The question here is which of 14 crystals of three elements has a transverse speed of sound of 1.768 km/s, within 0.100 km/s. The transverse speed of sound is calculated one candidate at a time with PET-OMAD-S in UPET. Earlier calculations give the mean nearest-neighbour distance for every candidate, as shown in the following table.

| candidate | mean nearest-neighbour distance (Å) |
|---|---|
| Si4Ge5Sn (Cm) | 2.42 |
| ZrTiN2 (R-3m) | 2.17 |
| CaMgS2 (P4/mmm) | 2.72 |
| Ga4InN5 (R3m) | 1.96 |
| Si5CN8 (F-43m) | 1.72 |
| In7Au4Sb (Amm2) | 2.82 |
| BaFe2As2 (I4/mmm) | 2.51 |
| B6Sb5As (Cm) | 2.18 |
| NaLi3I4 (Pm-3m) | 3.03 |
| YAlN2 (R-3m) | 2.20 |
| Zn3CdTe4 (P-43m) | 2.66 |
| In2AuSb2 (P-1) | 2.87 |
| LiCdP (half-Heusler) | 2.61 |
| Zr2HfN3 (I4/mmm) | 2.24 |

Among crystals of three elements, the transverse speed of sound has mostly been found to decrease as the mean nearest-neighbour distance becomes larger in earlier results, so this helped decide which candidate to try next. For the first candidate, Si4Ge5Sn, the calculated transverse speed of sound is 2.952 km/s. The value is too high. The next choice is therefore CaMgS2, which has a larger mean nearest-neighbour distance of 2.72 Å, and its result is 4.078 km/s. Against the rule of thumb, CaMgS2 gives a value further from the target. So the mean nearest-neighbour distance is only a rough guide, and more candidates are tried. Since the result is above the target, a crystal with a larger mean nearest-neighbour distance is chosen next. This is NaLi3I4, whose mean nearest-neighbour distance is 3.03 Å, and it gives 1.758 km/s. Since this lies within the tolerance, this crystal is the one being searched for.